Goal: find the strain along [0001] under uniaxial stress at which the minimum direct gap of Sc3In2N5 (R-3m) equals 1.99 eV to within 0.01 eV. Method: PBEsol calculations in VASP 6.6.1. Only the following settings can be used in a run: -3.6, -2.4, -1.2 and 0 %.

Run 1 is at 0 % and gives 1.78 eV. The result of the first run, made at the edge of the range of settings, was below the target. This leaves settings on one side only. Of these, -2.4 % is run next, with the result 1.92 eV. A linear estimate from the last two runs puts the target near -3.6 %. We use the closest available setting, -3.6 %. It gives 1.99 eV. The result meets the target of 1.99 eV within the tolerance. The search stops here.